## LaYAl2O6 (R32): setting the volume per atom by strain along [0001] under uniaxial stress

Target: a volume per atom of 10.68 Å³ for LaYAl2O6 (R32), within 0.01 Å³. The setting varied is strain along [0001] under uniaxial stress, and each run uses PBE in VASP. The available settings are limited to -3, -2, -1 and 0 %.

Starting at 0 % gives 10.79 Å³. Because stretching a crystal usually gives it more volume, a value that is too high points towards -2 %. That setting yields 10.65 Å³. The target lies between the results at -2 % and 0 %, so the next run is at -1 %, between them. It gives 10.72 Å³. Neither -2 % nor -1 %, adjacent among the available settings, lands within the tolerance of the target value, though 10.68 Å³ lies between their results. Closest: -2 %, giving 10.65 Å³. Interpolating linearly gives roughly -1.6 %.